Calculations with VASP at the PBEsol level were used to find the biaxial strain in the (100) plane for which the band gap of CaSO4 (Cmcm) lies within 0.007 eV of 5.967 eV. Only a fixed set of settings could be run, namely -0.5, 0, +0.5 and +1 %.

At 0 %, the first calculation yielded 6.058 eV. The result lay above the target, and with only one run the direction was unclear. A run at +0.5 % gave 6.012 eV.

A linear estimate from the last two results puts the target near +0.99 %. I used the closest available setting, +1 %, which gave 5.964 eV. Since this value lies within the tolerance, no further runs were needed, and the search took three runs in total.